Target: a shear modulus of 57.53 GPa, within 1.00 GPa. Candidates: 9 crystals that contain zinc. I calculate them one by one with SevenNet-0, in SevenNet. Earlier calculations give the formation energy of each candidate:

| candidate | structure | formation energy (eV/atom) |
|---|---|---|
| ZnCd2TeSeS | Pmm2 | -0.58 |
| ZnGe2O5 | P-1 | -1.59 |
| ZnPdPb2O6 | R3 | -0.87 |
| ZnCdSiGeO6 | R3 | -1.79 |
| Zn3Ni4Si3 | Pm | -0.40 |
| Zn4Cd3O7 | Imm2 | -1.26 |
| ZnBe3SO3 | Pm | -1.86 |
| ZnHg2S3 | P3m1 | -0.32 |
| Zn2TeSe | P3m1 | -0.58 |

Among crystals that contain zinc, a higher formation energy has mostly gone with a lower shear modulus in earlier results. This guides my choice.

Starting with ZnCdSiGeO6: 44.65 GPa. Below target. The next choice is ZnBe3SO3, with a lower formation energy of -1.86 eV/atom, giving 57.22 GPa. So this is the one, and I stop here.